The task is to find a crystal with a maximum zone-centre phonon frequency without LO shift of 792.6 cm⁻¹, within 20.0 cm⁻¹. There are 13 crystals of four elements to choose from. We calculate them one by one with PBEsol in VASP. The bulk modulus of every candidate is known from earlier calculations. Here they are.

\begin{tabular}{lrr}
\hline
candidate & structure & bulk modulus (GPa) \\
\hline
CaAlAsO & P6\_3mc & 72 \\
SnPb2Se2S & I4mm & 56 \\
Al6Sb2AsP3 & P3m1 & 70 \\
MgZnTe2O8 & P2 & 139 \\
BaSrW2O8 & I-4 & 67 \\
K4Ag2BiAs & Amm2 & 20 \\
LuScNi2Sb2 & R3m & 111 \\
Be3Cd3SeS5 & P3m1 & 69 \\
Cd2Hg2Te3S & Pm & 45 \\
TiVCN & P3m1 & 301 \\
Na2SnAs2S6 & P-3 & 34 \\
BeCd2HgTe4 & Pmm2 & 45 \\
YSc2AlN4 & P4/mmm & 193 \\
\hline
\end{tabular}

Earlier results hold a useful hint for crystals of four elements. Those with a higher bulk modulus tend to have a higher maximum zone-centre phonon frequency without LO shift. So the bulk modulus guides the search. First we calculate K4Ag2BiAs. Its maximum zone-centre phonon frequency without LO shift is 211.9 cm⁻¹. The result is too low. A crystal with a higher bulk modulus should help. We choose YSc2AlN4, at 193 GPa, and get 775.4 cm⁻¹. It is within the tolerance, so the search ends with this crystal.